Which of 13 crystals of space group P6_3mc has a maximum zone-centre phonon frequency without LO shift of 418 cm⁻¹ within 20 cm⁻¹? To answer this, the maximum zone-centre phonon frequency without LO shift was calculated candidate by candidate using MACE-MPA-0+D3(BJ) in MACE.

The volume per atom of each candidate, taken from earlier calculations, is listed below.

\begin{tabular}{lr}
\hline
candidate & volume per atom (Å³) \\
\hline
NbAlC2 & 13.1 \\
YGaCO & 13.4 \\
MgS & 22.4 \\
In2TeSe & 32.7 \\
MoSeS & 18.8 \\
ZnHgS2 & 22.6 \\
SnSiO4 & 22.8 \\
MgSe & 26.1 \\
YScCO & 15.3 \\
YInCO & 16.1 \\
NbInC2 & 15.4 \\
WTeSe & 22.4 \\
YAlCO & 13.3 \\
\hline
\end{tabular}

Earlier results for crystals of space group P6_3mc show that those with a larger volume per atom mostly have a lower maximum zone-centre phonon frequency without LO shift. This trend guided the choice of candidates.

The first candidate is YAlCO, with a maximum zone-centre phonon frequency without LO shift of 677 cm⁻¹. Since the value exceeds the target, MoSeS was taken next because of its larger volume per atom of 18.8 Å³. The result is 433 cm⁻¹. This crystal meets the criterion, and the search stops here.